The aim is to identify, among 10 point defects in crystals that contain nitrogen, a crystal with a substitution energy of −1.2 eV within 0.2 eV, calculating the substitution energy of one candidate after another with MACE-MPA-0 in MACE.

For each candidate the change in volume per atom is already known from earlier calculations, and these values are collected in the following table.

| candidate | crystal structure | defect | change in volume (%) |
|---|---|---|---|
| AlGa2N3 | Cmc2_1 | Ge-doped, cell of 24 atoms | 0.72 |
| Mg2SiSnN4 | I-4 | O-doped, cell of 32 atoms | 0.15 |
| Sc3InN4 | P4/mmm | Si-doped, cell of 32 atoms | −2.55 |
| Zr3HfN4 | Pm-3m | O-doped, cell of 64 atoms | 0.15 |
| Ga4PN3 | P-43m | Si-doped, cell of 32 atoms | 3.22 |
| ZrTi2N3 | P-3m1 | Bi-doped, cell of 24 atoms | 3.62 |
| TaNbN2 | Imm2 | O-doped, cell of 32 atoms | 0.24 |
| TaNbCN | P3m1 | P-doped, cell of 32 atoms | 2.70 |
| Al2Ga3InN6 | P3m1 | Cd-doped, cell of 36 atoms | 1.88 |
| ZnSiN2 | P3m1 | Ge-doped, cell of 36 atoms | 5.98 |

Among point defects in crystals that contain nitrogen, a larger change in volume per atom has generally gone together with a higher substitution energy in earlier results, which helps to decide which candidate to try.

The first candidate is Si-doped Ga4PN3, with a calculated substitution energy of 1.9 eV. That is too high, so a crystal with a smaller change in volume per atom is chosen next: Ge-doped AlGa2N3, whose change in volume per atom is 0.72 %. It gives 3.0 eV. The rule of thumb fails for Ge-doped AlGa2N3, whose result lies further from the target than before. Evidently the change in volume per atom is not the only factor, and the search proceeds. As the result is too high, the search moves to a smaller change in volume per atom and takes Si-doped Sc3InN4 (−2.55 %), which comes out at −1.3 eV. This result lies within the tolerance, and the crystal is the one sought.